Calculations with PBEsol in VASP 6.6.1 are used to find the share of Sn replaced by Si at which the mean nearest-neighbour distance of HfSn3O8 (Pmmm) equals 2.077 Å to within 0.010 Å. Within this work, runs are possible at 0, 33.3, 66.7 and 100 % and at no other settings.

First, 100 % is tried, giving 1.809 Å. Because the opening run already used the outermost setting and came out too low, the search could move in one direction only. The next run used 66.7 %, with the result 1.844 Å. Moving on in the same direction, the next run is at 33.3 % and gives 1.957 Å. Since the last step did not go far enough, 0 % comes next, giving 2.071 Å. Here the tolerance is met, and the search stops after four runs in total.